### Cd2SeS (P4/mmm): the strain along [001] under uniaxial stress needed for a wanted volume per atom

Using PBEsol+D3 in SIESTA 5.4.2, I look for the strain along [001] under uniaxial stress at which Cd2SeS (P4/mmm) reaches a volume per atom of 20.90 Å³, within 0.02 Å³. The settings I can compute are limited to -1.6, -0.8, 0, +0.8 and +1.6 %.

The first run, at 0 %, gives 20.87 Å³. Result so far: too low. It is known that stretching a crystal usually gives it more volume, which points to +1.6 %. That run gives 21.02 Å³. The target lies between the results at 0 % and +1.6 %, so I run +0.8 %, between them. It gives 20.95 Å³. The search ends without a match. Results for 0 % and +0.8 %, adjacent settings, fall on either side of 20.90 Å³, and both are outside the tolerance. 0 % comes closest at 20.87 Å³. Interpolating linearly between them, I estimate the target setting at about +0.30 %.